### Pressure required for a target lattice parameter b in LaNbO4 (C2/c)

The question here is at which pressure the lattice parameter b of LaNbO4 (C2/c) reaches 11.43 Å, within 0.03 Å. Calculations with PET-OMAD-S in UPET 0.3.1 are used to answer it. Calculations can be run only at the following settings: 0, 4, 8 and 12 GPa.

We start at 4 GPa, which gives 11.20 Å. The value so far is too low. Since pressure usually shortens the lattice parameters, the next run moves to 0 GPa, which gives 11.43 Å. This is within the tolerance, so the search ends here after two runs.